Which thickness of a film with (110) faces gives SrF2 (fluorite) a mean nearest-neighbour distance of 2.3816 Å, within 0.0050 Å, is determined here by calculations with PBEsol in CP2K 2026.2. Runs could be performed at 4.1, 8.2, 12.2 and 16.3 Å and at no other settings.

A first calculation at 8.2 Å gives 2.4383 Å. Since the value is too high and a single run gives no direction, a second one follows at 12.2 Å, yielding 2.4638 Å.

Turning in the other direction, a run at 4.1 Å gives 2.3809 Å. The result falls within the tolerance, which concluded the search.

All of the runs just described appear in the table below, arranged in the order they were performed.

| thickness (Å) | mean nearest-neighbour distance (Å) |
|---|---|
| 8.2 | 2.4383 |
| 12.2 | 2.4638 |
| 4.1 | 2.3809 |